We search 10 crystals that contain silicon for one with a minimum optical phonon frequency of 64 cm⁻¹, within 4 cm⁻¹, and calculate each candidate in turn with PBEsol in the unnamed plane-wave code.

Previous calculations supply the volume per atom for all candidates. We list them here.

```
candidate      structure  volume per atom (Å³)
TiNiSi             P-62m                 12.87
Be2SiSnP4            I-4                 17.95
Ca6SiBiN2          Fm-3m                 22.00
NbWSi2Ge2           Cmmm                 14.63
PdPtSi2           P2_1/m                 14.72
Co2PtSi6           P-3m1                 13.56
PtRhSi      half-Heusler                 14.65
NaCdAgSiS4           I-4                 22.59
TiSiO4             F-43m                 20.54
SnSiO4            I4_1md                 10.02
```

For crystals that contain silicon, earlier results link a larger volume per atom to a lower minimum optical phonon frequency in most cases, and we pick candidates accordingly. Our first calculation, for Be2SiSnP4, yields 128 cm⁻¹. This is too high, so we move to a crystal with a larger volume per atom: Ca6SiBiN2, with 22.00 Å³. It gives 64 cm⁻¹. So this crystal is the one we look for, found after two runs.